Which of 14 films that contain antimony has a surface energy of 0.99 J/m², within 0.05 J/m²? To find out, we calculate the surface energy for one candidate after another with PET-OMat-S in UPET 0.3.1.

The table below collects the mean nearest-neighbour distance for every candidate, taken from earlier calculations.

| candidate | crystal structure | film | mean nearest-neighbour distance (Å) |
|---|---|---|---|
| Al3Ga2Sb5(100) | Imm2 | 6.5 Å | 2.6874 |
| CuAuSb2(10-10) | P-3m1 | 14.8 Å | 2.6934 |
| HfTiCo2Sb2(11-20) | R3m | 4.2 Å | 2.3479 |
| Ga5Sb3As2(100) | Imm2 | 6.3 Å | 2.5646 |
| In2SbP(11-20) | R3m | 6.7 Å | 2.6434 |
| MnNi2Sb(110) | Heusler | 8.4 Å | 2.5285 |
| Cu2Sb(001) | P4/nmm | 6.1 Å | 2.6181 |
| NiSb2(100) | Pnnm | 10.4 Å | 2.4915 |
| B5SbAs4(11-20) | R3m | 3.4 Å | 2.0014 |
| Al4InSb5(100) | Imm2 | 4.5 Å | 2.6655 |
| PdSbTe(001) | P2_13 | 6.6 Å | 2.6583 |
| Al3SbAs2(11-20) | P3m1 | 6.2 Å | 2.5022 |
| RuSb2(100) | Pnnm | 9.0 Å | 2.5796 |
| HfTiSbP(11-20) | P6_3mc | 7.5 Å | 2.5139 |

The choice is guided by a pattern seen in earlier results for films that contain antimony: a larger mean nearest-neighbour distance mostly comes with a lower surface energy.

The first candidate is Al3SbAs2(11-20), and its surface energy comes out as 0.62 J/m². Because the result is too low, we choose NiSb2(100) next, whose mean nearest-neighbour distance of 2.4915 Å is smaller. Its value is 0.98 J/m². Since the result agrees with the target value, 0.99 J/m², within the tolerance, this is the crystal we wanted.